Among 9 crystals of space group P6_3/mmc that contain boron, we look for one with a longitudinal speed of sound of 6.915 km/s, within 0.200 km/s. Each candidate is calculated in turn with PBEsol in the unnamed code.

The mean atomic mass of each candidate is already known and listed below.

```
candidate  mean atomic mass (u)
CrB2                         25
Ba3BPO3                      63
WB2                          68
Zr2RuB                       74
Ca3BPO3                      26
Sr3BPO3                      44
MoB2                         39
Ti2AlB                       33
OsB2                         71
```

For crystals of space group P6_3/mmc that contain boron, previous calculations show a trend: as the mean atomic mass rises, the longitudinal speed of sound mostly falls. A higher mean atomic mass therefore suggests a lower longitudinal speed of sound. The calculation for CrB2, the first candidate, gives 10.908 km/s. The last value is too high. A higher mean atomic mass points to Ba3BPO3, at 63 u, which gives 4.304 km/s. Based on a straight line through the last two values, the target lies at a mean atomic mass of approximately 48 u. The closest candidate not yet calculated is Sr3BPO3, at 44 u, and its result is 5.377 km/s. Since the value falls short of the target, Ca3BPO3 follows, with a lower mean atomic mass of 26 u. It yields 6.983 km/s. With a value this close to the target of 6.915 km/s, this crystal is the answer, found after four runs.